Finding the thickness of a hydrogen-capped film with (110) faces that gives SiGe (zinc blende) its target band gap

At which thickness of a hydrogen-capped film with (110) faces does the band gap of SiGe (zinc blende) hit 0.91 eV, within 0.03 eV? We find out by running PBEsol calculations in VASP 6.6.1. Before these calculations, the structures were relaxed with a different method, PBE. For this study, runs are limited to 6, 7.9, 9.9 and 11.9 Å, with nothing in between.

Starting point: 7.9 Å, which gives 1.17 eV. Too high so far. One run is not enough to know which way to go, so a second one at 6 Å follows, giving 1.45 eV.

The last step went the wrong way, so the next run is on the other side, at 9.9 Å. It gives 1.01 eV. That moved toward the target but fell short, so we push on to 11.9 Å and get 0.92 eV. The search ends here, since this is within the tolerance. Total: four runs.